The question addressed here is which of 16 films that contain aluminium reaches an ionisation energy of 5.8 eV, with a tolerance of 0.1 eV. It is answered by calculating the ionisation energy with LDA in GPAW 26.7.0, candidate by candidate. The crystal structures had been relaxed with PBE before these calculations were performed. The table below shows the band gap of each candidate, as obtained in earlier calculations.

| candidate | crystal structure | film | band gap (eV) |
|---|---|---|---|
| AlCuSe2(110) | I-42d | 10.0 Å | 1.22 |
| GaAlP2(11-20) | P3m1 | 9.7 Å | 1.60 |
| AlH3(010) | Pnnm | 7.4 Å | 2.56 |
| AlGaInAs3(11-20) | P3m1 | 8.3 Å | 1.12 |
| InAlN2(11-20) | R3m | 10.0 Å | 0.80 |
| Al6As5P(10-10) | P31m | 18.1 Å | 1.43 |
| Al2SbAs(100) | P-4m2 | 19.1 Å | 0.60 |
| AlGa4P5(100) | Imm2 | 7.8 Å | 1.30 |
| Al3As2P(110) | – | 12 Å, P at the surface | 0.99 |
| VAlO4(100) | I-4m2 | 7.4 Å | 1.30 |
| AlGaWO6(100) | P-42_1m | 9.2 Å | 1.30 |
| Al3As2N(100) | I-4m2 | 9.4 Å | 0.41 |
| InAlSb2(11-20) | R3m | 9.1 Å | 0.86 |
| AlGaAsN(11-20) | P3m1 | 7.1 Å | 0.85 |
| Al2B5N7(110) | – | 9 Å, Al at the surface | 0.24 |
| AlP(110) | zinc blende | 5.8 Å | 0.37 |

The search is guided by earlier results for films that contain aluminium: in these, a larger band gap is mostly accompanied by a higher ionisation energy.

The search begins with Al6As5P(10-10), for which the calculated ionisation energy is 5.5 eV. This lies below the target. With its larger band gap of 1.60 eV, GaAlP2(11-20) is calculated next and gives 5.8 eV. This is close enough to the target of 5.8 eV, and the search concludes with this crystal after two runs.